The aim is to identify the pressure for which the shortest interatomic distance of CaF2 (fluorite) equals 2.27 Å to within 0.01 Å. This is addressed by calculations with the unnamed plane-wave code at the PBEsol level. Runs are possible at -2, -1, 0, 0.7, 1.5, 3, 5 and 10 GPa only, and no other settings were considered.

The search is started at 0 GPa, which yields 2.35 Å. It is known that pressure usually brings the atoms closer together. With the value so far too high, 1.5 GPa was therefore calculated next, giving 2.33 Å. The last two runs define a straight line that meets the target near 6.00 GPa. The closest setting that can be used is 5 GPa, which gives 2.31 Å. A linear estimate from the last two runs places the target at about 12.00 GPa. The calculation is therefore performed at 10 GPa, the closest available setting, and yields 2.27 Å. The result therefore agrees with the target of 2.27 Å within the tolerance, so no further runs were made. In total, four runs were required.